The task is to find the pressure at which the lattice parameter a of Ba2TeO (P3m1) reaches 4.4875 Å, within 0.0200 Å. This is determined by calculations with PBE in CP2K. Runs are limited to 0, 1.5, 3 and 4.5 GPa.

Run 1 at 0 GPa gives 4.7020 Å.

Pressure usually shortens the lattice parameters, and the value so far is too high. The next run accordingly uses 3 GPa and yields 4.4783 Å.

This is within the tolerance, and the search ends.